### Volume per atom across crystals of three elements: finding a match to the target

The question is which of 12 crystals of three elements has a volume per atom of 24.003 Å³, within 0.700 Å³. The volume per atom is calculated for one candidate at a time with PBE in VASP. Each candidate comes with a known mean atomic mass, listed here.

\begin{tabular}{lr}
\hline
candidate & mean atomic mass (u) \\
\hline
Mg2CdAs2 (P-3m1) & 62.17 \\
CoNi2Ge6 (P-3m1) & 68.01 \\
TiCO4 (Pmn2\_1) & 20.65 \\
MgCd2Te3 (P6\_3mc) & 105.32 \\
Fe2SiB2 (Cmcm) & 32.28 \\
Al4SiO8 (C2/m) & 20.31 \\
Al5SbAs4 (R3m) & 55.64 \\
V10Ge6B (P-31m) & 56.24 \\
Tm6Be15Fe8 (Fm-3m) & 55.02 \\
ZrNbO4 (P4/nbm) & 41.35 \\
Mg2InSn (Cmmm) & 70.53 \\
Sr3MnP3 (Cmce) & 58.67 \\
\hline
\end{tabular}

Earlier results for crystals of three elements show that those with a higher mean atomic mass mostly have a larger volume per atom, which helps guide the choice of the next candidate.

For the first candidate, Mg2CdAs2, the calculated volume per atom is 22.600 Å³. As the result lies below the target, the search continues with CoNi2Ge6, where the mean atomic mass is higher at 68.01 u, and obtains 15.641 Å³. The result for CoNi2Ge6 moved away from the target, against the rule of thumb, so the mean atomic mass is evidently not all that matters. The search continues regardless. As the result lies below the target, the search continues with MgCd2Te3, where the mean atomic mass is higher at 105.32 u, and obtains 35.683 Å³. The result is too high, so a crystal whose mean atomic mass is lower comes next. That is Mg2InSn (70.53 u), which gives 23.826 Å³. This is the one we were after, which ends the search after four runs.